Searching over share of S replaced by Se for a target longitudinal speed of sound in LiGaS2 (I-42d)

Our question: at what share of S replaced by Se does the longitudinal speed of sound of LiGaS2 (I-42d) reach 3.953 km/s, within 0.040 km/s? We answer it with SevenNet-l3i5+D3(BJ) calculations in SevenNet 0.13.0. Keep in mind that we cannot pick any setting we like. Runs exist for 25, 50, 75 and 100 % and nothing else.

The first run is at 100 %. It gives 3.712 km/s. The first run sat at the edge of the available settings. Its result was too low, so every remaining candidate lies on one side. We try 75 % and get 3.939 km/s. That meets the tolerance. No further runs are needed.